## Search over shear strain between [1-100] and [0001] for a target maximum zone-centre phonon frequency without LO shift in HgSnCO (R3m)

Task: find the shear strain between [1-100] and [0001] at which the maximum zone-centre phonon frequency without LO shift of HgSnCO (R3m) reaches 599.45 cm⁻¹, within 0.40 cm⁻¹. Calculations use r2SCAN in the unnamed plane-wave code. Calculations are restricted to the settings 0, +1.8, +3.6 and +5.4 %.

The initial calculation is made at +1.8 % and returns 602.07 cm⁻¹. The value exceeds the target. To establish which way to go, a run at +5.4 % follows. It gives 608.64 cm⁻¹.

A straight line through the last two runs reaches the target at about +0.4 %. The nearest available setting, 0 %, gives 599.67 cm⁻¹. That meets the target of 599.45 cm⁻¹ within the set tolerance, so no further runs are needed.